I search 11 crystals that contain indium for a bulk modulus of 137.8 GPa, allowing 5.0 GPa. One candidate at a time, I compute the bulk modulus with PBE in VASP 6.6.1. Earlier calculations give the formation energy of each candidate, as listed below.

```
candidate	formation energy (eV/atom)
In2SbP (Pmn2_1)	-0.148
GaInTe3 (P6_3/mmc)	-0.099
Ga3In3AsP5 (P3m1)	-0.279
ScInSi2O7 (C2)	-2.710
AlInCu2Se4 (P-3m1)	-0.363
ZnIn2Se4 (I-4)	-0.598
Y2ScInN4 (R-3m)	-1.240
Sc3InN4 (P4/mmm)	-1.326
YAl2InO6 (R3)	-2.664
GaIn4Sb3As2 (R3m)	-0.126
Sc2GaInN4 (P-42m)	-0.849
```

In earlier results for crystals that contain indium, the bulk modulus is mostly lower when the formation energy is higher. This tells me which candidate to try.

1. The first candidate is In2SbP. Its bulk modulus is 45.6 GPa.
2. Since that falls short, I pick Sc3InN4, with the lower formation energy of -1.326 eV/atom. Its result is 187.2 GPa.
3. The straight line through the last two results crosses the target at a formation energy of about -0.915 eV/atom. I therefore calculate Sc2GaInN4 (-0.849 eV/atom), which gives 138.6 GPa.

This crystal meets the requirement, and the search ends.